## Searching crystals that contain selenium for a given maximum zone-centre phonon frequency without LO shift

Target: a maximum zone-centre phonon frequency without LO shift of 3110.51 cm⁻¹, within 10.00 cm⁻¹. Candidates: 12 crystals that contain selenium. Method: rVV10 in the unnamed plane-wave code, one calculation at a time. Known beforehand: the mean atomic mass of every candidate.

<table>
<tr><th>candidate</th><th>structure</th><th>mean atomic mass (u)</th></tr>
<tr><td>WSnSe2S2</td><td>P3m1</td><td>87.4</td></tr>
<tr><td>MoSe2</td><td>P6_3/mmc</td><td>84.6</td></tr>
<tr><td>SnSe</td><td>Cmcm</td><td>98.8</td></tr>
<tr><td>W3Te5Se</td><td>Cm</td><td>140.9</td></tr>
<tr><td>As2Se3</td><td>Pnma</td><td>77.4</td></tr>
<tr><td>MoTeSe</td><td>P6_3mc</td><td>100.8</td></tr>
<tr><td>H8SeC13</td><td>P2/c</td><td>11.1</td></tr>
<tr><td>MgAl2Se4</td><td>R-3m</td><td>56.3</td></tr>
<tr><td>GePbSe3</td><td>P3m1</td><td>103.3</td></tr>
<tr><td>Hg2SeS</td><td>P4/mmm</td><td>128.1</td></tr>
<tr><td>TiSe2</td><td>P6_3/mmc</td><td>68.6</td></tr>
<tr><td>MoTeSe</td><td>P-6m2</td><td>100.8</td></tr>
</table>

Earlier results for crystals that contain selenium show a trend. Those with a higher mean atomic mass mostly have a lower maximum zone-centre phonon frequency without LO shift. This guides the choice. The search begins with TiSe2, whose maximum zone-centre phonon frequency without LO shift is 291.28 cm⁻¹. The value falls short. The choice moves to a lower mean atomic mass: H8SeC13, at 11.1 u. It gives 3111.13 cm⁻¹. The result is within the tolerance. The search ends with this crystal.